# A target density of states near the Fermi level among crystals of four elements

Which of 11 crystals of four elements has a density of states near the Fermi level of 0.38 states/eV per atom, within 0.02 states/eV per atom? To answer this, candidates are calculated one after another with LDA in FLEUR MaX-R8.1. The crystal structures had been relaxed with r2SCAN+D3(BJ) before these calculations. Below, the table lists the mean atomic mass of each candidate, which is already known.

```
candidate   structure  mean atomic mass (u)
Zr2TiSe5S          Cm                    73
TaNbTe2Se2       P3m1                   114
NbReSe2S2       P-6m2                    84
NbWTe2Se2        P3m1                   115
NbPtTe2Se2         Pm                   117
TaWTe2Se2        P3m1                   130
ZrSnSe2S2          Cm                    72
Hg2SnPbO5        P3m1                    90
NbMoTeSe3        P3m1                    92
ZrTaSe2S2          Pm                    82
ZrNbTe2S2        P2/m                    84
```

Among crystals of four elements, a higher mean atomic mass has mostly come with a higher density of states near the Fermi level in earlier results. The search used this to decide which candidate to try.

The first candidate is NbReSe2S2, and its density of states near the Fermi level comes out as 0.73 states/eV per atom.

The result is above the target, so we choose a crystal with a lower mean atomic mass, namely ZrSnSe2S2 (72 u). It gives 0.22 states/eV per atom.

A linear estimate from the last two results points to a mean atomic mass of about 76 u. The closest remaining candidate is Zr2TiSe5S, with 73 u, which gives 0.12 states/eV per atom.

Zr2TiSe5S moves the result away from the target instead of closer, so other factors besides the mean atomic mass matter. The search goes on. Since the value is too low, the next candidate is ZrTaSe2S2, with a higher mean atomic mass of 82 u. Its result is 0.38 states/eV per atom.

This is within the tolerance, and the search ended after four runs with this crystal.